Using PBE in Quantum ESPRESSO 7.5, we look for the pressure that brings the band gap of Li2TiPbO4 (I-4m2) to 0.271 eV, within 0.009 eV. The set of allowed settings is limited to 0, 2, 4 and 6 GPa.

The search begins with a run at 0 GPa, which gives 0.394 eV.

The first run was made at an extreme setting, and the result was above the target. This leaves settings on one side only. We therefore try 2 GPa next and obtain 0.332 eV.

Following a straight line through the last two points, the target should lie near 4.0 GPa. So the next run is at 4 GPa, the closest setting, and gives 0.273 eV.

With this result close enough to 0.271 eV, the search ends after three runs.